Our target is an elastic constant C13 of 59.2 GPa, with a tolerance of 2.0 GPa, somewhere among 11 crystals of the NiAs type. We calculate the candidates one by one with r2SCAN in the unnamed code.

We start from the mean nearest-neighbour distance of the candidates, taken from earlier calculations and collected in the table below.

| candidate | mean nearest-neighbour distance (Å) |
|---|---|
| NiTe | 2.6513 |
| NbN | 2.2104 |
| ZrTe | 2.9312 |
| SiSn | 2.8281 |
| SiPb | 2.9370 |
| PdSb | 2.7600 |
| AuPb | 2.9096 |
| ScS | 2.6251 |
| ScSe | 2.7455 |
| ScTe | 2.9499 |
| RhPb | 2.7515 |

Among crystals of the NiAs type, a larger mean nearest-neighbour distance has mostly gone with a lower elastic constant C13 in earlier results, and the search uses this to choose the next candidate. For the first candidate, NiTe, the calculation gives 71.9 GPa. The target lies below this result, so the search continues with ScSe, which has a larger mean nearest-neighbour distance of 2.7455 Å. It yields 72.6 GPa. The result for ScSe moved away from the target, against the rule of thumb, so the mean nearest-neighbour distance is not all that counts. The search goes on. Since the value is too high, we pick SiSn, whose mean nearest-neighbour distance is larger at 2.8281 Å. The calculation gives 58.9 GPa. This crystal therefore meets the target of 59.2 GPa, and the search is complete after three runs.